Which share of In replaced by Al gives ScIn3O6 (R3) a formation energy of -2.139 eV/atom? We accept results within 0.050 eV/atom. The calculations use VASP 6.6.1 with PBEsol. The choice is limited to 0, 33.3, 66.7 and 100 %. A run at a setting in between is not possible.

The first run, at 66.7 %, gives -2.856 eV/atom.

Too low. With only one point, the direction is unclear. A run at 0 % gives -2.138 eV/atom. That is close enough. 0 % gives -2.138 eV/atom, which matches the target of -2.139 eV/atom.